Which of the 9 crystals that contain scandium reaches a Debye temperature of 663.3 K, within 10.0 K? The candidates are calculated in turn with LDA, using Quantum ESPRESSO.

The following table gives the volume per atom of the candidates, as obtained in earlier calculations.

| candidate | structure | volume per atom (Å³) |
|---|---|---|
| ScInN2 | R-3m | 11.5 |
| ScPt3 | Cu3Au type | 15.0 |
| YScGaInN4 | P2/m | 11.7 |
| Sc3PbS4 | Pm-3m | 18.8 |
| BaScO2F | P4/mmm | 13.8 |
| Sc2ZnCd | Heusler | 18.8 |
| YSc2InN4 | Pmm2 | 12.0 |
| Sc2ZrB6 | R-3m | 9.7 |
| ScInN2 | P-4m2 | 14.4 |

For crystals that contain scandium, earlier results indicate that a larger volume per atom mostly goes with a lower Debye temperature, and the choice of candidates is guided by this. The calculation for Sc2ZrB6, the first candidate, yields 1069.5 K. Since the value lies above the target, ScPt3 follows, with its larger volume per atom of 15.0 Å³. It yields 348.8 K. According to a straight line through the last two points, the target lies at a volume per atom of about 12.7 Å³. The remaining candidate closest to this is YSc2InN4 (12.0 Å³), giving 669.7 K. The target is met by YSc2InN4, which gives 669.7 K.